Finding the pressure that gives AlP (zinc blende) a chosen mean nearest-neighbour distance

For AlP (zinc blende), we search for the pressure at which the mean nearest-neighbour distance equals 2.3331 Å within 0.0010 Å. All runs use PET-MAD-S 1.6+D3(BJ) in UPET 0.3.1. Only 0, 1, 2 and 3 GPa are available as settings for the runs.

We begin with 0 GPa. The result is 2.3601 Å. We know that pressure usually brings the atoms closer together. With the current value too high, this points to 1 GPa, which yields 2.3507 Å. The last two runs, joined by a straight line, reach the target near 2.9 GPa. The run at 3 GPa, the nearest setting, returns 2.3335 Å. The result meets the target 2.3331 Å within the tolerance, and we stop here after three runs.

The table lists every run described above, in the order in which we make them.

| pressure (GPa) | mean nearest-neighbour distance (Å) |
|---|---|
| 0 | 2.3601 |
| 1 | 2.3507 |
| 3 | 2.3335 |